The question addressed here is at which biaxial strain in the (001) plane the phonon-limited electron mobility at 300 K in the strained plane of GaAs (zinc blende) equals 9084.6 cm²/(V s) to within 100.0 cm²/(V s). Calculations with PBEsol in Quantum ESPRESSO are used to answer it. For the mobility, the bands were fitted to HSE06 in VASP, and the electron–phonon couplings come from a GGA in Quantum ESPRESSO. The available runs are restricted to the settings -4.5, -3, -1.5 and 0 %.

The initial run is made at -3 % and gives 7530.7 cm²/(V s). As the value is too low and its dependence on the setting is not yet known, the next run is placed at -4.5 %. It gives 337.0 cm²/(V s). The last step moved away from the target, so the next run is at -1.5 %, on the other side. It gives 8746.1 cm²/(V s). The last change went the right way but fell short, so the next run is made further on, at 0 %. It gives 9116.6 cm²/(V s). This lies within the tolerance, and the search is complete after four runs. Interpolation between the runs places exactly 9084.6 cm²/(V s) at about -0.13 %.